For GaN (wurtzite), the question was at which biaxial strain in the (0001) plane its minimum direct gap would equal 3.21 eV, within 0.01 eV. It was answered with HSE06@PBE calculations run in GPAW 26.7.0. All crystal structures came from an earlier relaxation with PBEsol. The calculations could be set up only at the following settings: -1.5, -0.75, 0, +0.75 and +1.5 %.

The search began at +1.5 %, which gave 3.00 eV. The value from the first run, made at the edge of the available settings, was too low. This left settings on one side only. 0 % came next and gave 3.21 eV. That value was close enough to 3.21 eV, and the search stopped there, having taken two runs.